For Ga3AlN4 (P-43m), the task is to find the biaxial strain in the (001) plane at which the minimum direct gap comes to 2.401 eV, give or take 0.010 eV. The runs were done with AM05 in ABINIT. Before these calculations, the structures were relaxed with PBEsol, which is a different method from the one used for the values here. Keep in mind that we can only run the calculations at -2, -1, 0, +1 and +2 %, so the answer has to be one of those settings.

A first run at 0 % gives 2.367 eV.
Since the result falls short and one run says nothing about the direction, the next step is simply a test at +2 %. That gives 2.133 eV.
The value moved away from the target, so I went the other way, to −2 %, which gives 2.429 eV.
Between −2 % and 0 % lies the target, and −1 % lies between them as well. At −1 % the value is 2.398 eV.
This is close enough to the target of 2.401 eV, and the search ends after four runs.